**Target density of HfPtGe2 (Pmn2_1) and the corresponding biaxial strain in the (001) plane**

Calculations with r2SCAN in VASP 6.6.1 were used to find the biaxial strain in the (001) plane at which HfPtGe2 (Pmn2_1) attains a density of 12.069 g/cm³, within 0.020 g/cm³. The settings available for the runs are limited to -2, -1, 0, +1 and +2 %.

The search was begun at -1 %, where 12.196 g/cm³ was obtained. The result up to this point was too high. This, together with the fact that stretching a crystal usually lowers its density, led to +1 % being calculated next, and 11.971 g/cm³ was obtained. A linear estimate from the last two runs places the target near +0.1 %. The run was made at 0 %, the closest setting available, and gave 12.082 g/cm³. With this, the target was reached to within the tolerance after three runs in total.

A complete list of the runs, arranged in order of execution, is given in the following table.

| strain (%) | density (g/cm³) |
|---|---|
| -1 | 12.196 |
| 1 | 11.971 |
| 0 | 12.082 |